Searching crystals of space group P6_222 for a target band gap

Among 11 crystals of space group P6_222, we seek one with a band gap of 6.2 eV, allowing a deviation of 0.2 eV. Each candidate is calculated separately with r2SCAN, using VASP 6.6.1. The calculations start from crystal structures that had previously been relaxed with PBE.

The table below gives the mean atomic mass of each candidate, which was already known before the search began.

```
candidate,mean atomic mass (u)
SiO2,20
CrSi2,36
SnO2,50
Mg2Ni,36
TiO2,27
LaPt2B,135
MoSi2,51
WPb2,199
TaGe2,109
CO2,15
YAl2P,43
```

For crystals of space group P6_222, earlier results show that the mean atomic mass and the band gap mostly move in opposite directions, with a higher mean atomic mass usually meaning a smaller band gap. This pattern guided which candidates were tried.

The search begins with LaPt2B, and the calculation gives 0.0 eV. That result is too low, so the next candidate is a crystal with a lower mean atomic mass: CO2, whose mean atomic mass is 15 u. It gives 6.7 eV. The last two results, joined by a straight line, point to a mean atomic mass of about 24 u. Since TiO2 comes nearest among those left, with 27 u, it is calculated next and gives 3.8 eV. From a straight line through the previous two points, the target should correspond to a mean atomic mass of about 17 u. The candidate nearest to this is SiO2, with 20 u, which gives 6.1 eV. With this the search ended, since this crystal meets the target of 6.2 eV, after four runs in total.